**Target density for Sc2Ge2O7 (Fd-3m): search over the biaxial strain in the (111) plane**

It is to be determined at which biaxial strain in the (111) plane a density of 5.072 g/cm³ ± 0.010 g/cm³ is obtained for Sc2Ge2O7 (Fd-3m). PBEsol calculations are run in GPAW for this. No settings other than -1.6, -0.8, 0, +0.8 and +1.6 % are accessible for the runs.

The first run is made at -0.8 %, and 5.228 g/cm³ is obtained. It is known that stretching a crystal usually lowers its density. With the current value too high, the search was therefore moved to +0.8 %, which gave 5.128 g/cm³. A straight line through the last two runs reaches the target at about +1.70 %. The nearest available setting, +1.6 %, gives 5.078 g/cm³. This result is accepted, as it falls within the tolerance of the target. The search required three runs.

All runs described above are listed in the table below, in the order in which they were carried out.

```json
[
  {"strain (%)": -0.8, "density (g/cm³)": 5.228},
  {"strain (%)": 0.8, "density (g/cm³)": 5.128},
  {"strain (%)": 1.6, "density (g/cm³)": 5.078}
]
```